Screening crystals of space group Cmmm that contain tin by density

Among 9 crystals of space group Cmmm that contain tin, we look for one with a density of 5.33 g/cm³, to within 0.10 g/cm³. Each candidate is calculated in turn, with PBE in VASP. For each candidate we already know the mean atomic mass, shown in the table below.

| candidate | mean atomic mass (u) |
|---|---|
| Nb2SnTe3 | 115 |
| Sn3PbS4 | 86 |
| SnPb3Se4 | 132 |
| SnTeS4 | 62 |
| Sn3P4 | 69 |
| GeSn2O3 | 60 |
| SnH2 | 40 |
| AlSn4 | 100 |
| Sn3C5 | 52 |

Earlier results give a guide for crystals of space group Cmmm that contain tin: when the mean atomic mass is higher, the density is mostly higher as well. The first candidate is SnPb3Se4, and its density comes out as 7.42 g/cm³. The value is too high. Going to a lower mean atomic mass, the next candidate is Sn3PbS4 at 86 u, giving 5.62 g/cm³. The last two results, joined by a straight line, suggest a mean atomic mass of about 79 u. Nearest among the rest is Sn3P4 with 69 u, and it comes out at 4.47 g/cm³. Let's close this search. Our rule and the runs so far tell us the right crystal should sit between 69 u and 86 u in mean atomic mass. There is no remaining candidate in that interval. Of everything we computed, Sn3PbS4 came closest, with 5.62 g/cm³.